Screening crystals that contain carbon for a wanted shear modulus

The question here is which of 14 crystals that contain carbon has a shear modulus of 126.54 GPa, within 7.00 GPa. We calculate the shear modulus for one candidate at a time with PET-OMat-S in UPET. From previous calculations, we already know the formation energy of every candidate. They are listed below.

| candidate | formation energy (eV/atom) |
|---|---|
| SiSn3C4 (P-43m) | 0.56 |
| ZrHfCN (P4/mmm) | -1.43 |
| Ti2NbCN2 (I4/mmm) | -1.30 |
| CrMoC2 (R-3m) | 0.12 |
| TaVCN (P3m1) | -0.73 |
| Ta3Nb3P5C (R32) | -0.41 |
| HfC (zinc blende) | -0.38 |
| HfTaVC3 (P3m1) | -0.69 |
| YNbCS (R3m) | -0.99 |
| Ge2Pb5C3 (Imm2) | 1.05 |
| Li6CS (P-6m2) | -0.30 |
| TaSi3Ge2C2 (Pm) | 0.12 |
| LuIn3C3 (P6_3/mmc) | 0.49 |
| Nb2RuC (P6_3/mmc) | -0.32 |

Earlier results for crystals that contain carbon show that those with a higher formation energy mostly have a lower shear modulus. We use that to pick the next candidate. The first candidate is YNbCS, and its shear modulus comes out as 80.67 GPa. To bring the value up, we choose a crystal with a lower formation energy, namely ZrHfCN (-1.43 eV/atom). The result is 166.23 GPa. A linear estimate based on the last two results lands at a formation energy of about -1.23 eV/atom. The nearest remaining candidate, Ti2NbCN2 (-1.30 eV/atom), gives 153.58 GPa. The search ends here. From the numbers so far and the rule guiding the search, the crystal we want needs a formation energy somewhere between -1.30 eV/atom and -0.99 eV/atom. None of the candidates still untested falls in that range, so we are stopping. The best we saw was Ti2NbCN2, with 153.58 GPa.